The task is to bring the mean nearest-neighbour distance of NbWCN (P3m1) to 2.171 Å, within 0.001 Å, by changing the pressure. Each run is an r2SCAN calculation in VASP. The choice is limited to 0, 3, 6, 9 and 12 GPa. A run at a setting in between is not possible.

The first run, at 9 GPa, gives 2.158 Å. With the value too low, and knowing that pressure usually brings the atoms closer together, we choose 3 GPa. This run gives 2.167 Å. We draw a straight line through the last two results. It meets the target near 0.3 GPa. We run at 0 GPa, the closest setting, and get 2.172 Å. It is within the tolerance. So three runs were enough to reach the target.